Aim: find the biaxial strain in its plane at which SiSnSe2S2 (single layer) has a film height of 2.88 Å (tolerance 0.01 Å). Method: r2SCAN, run in VASP. Calculations are limited to the settings 0, +1.5, +3 and +6 %.

First run at 0 %: 2.93 Å. An end setting was used first and its value is too high. Only one side is left to search, and +3 % comes next, with 2.85 Å. From a linear estimate the target lies at about +1.9 %. The run at +1.5 %, as near as is available, gives 2.89 Å. That meets the target of 2.88 Å within tolerance. No further runs needed.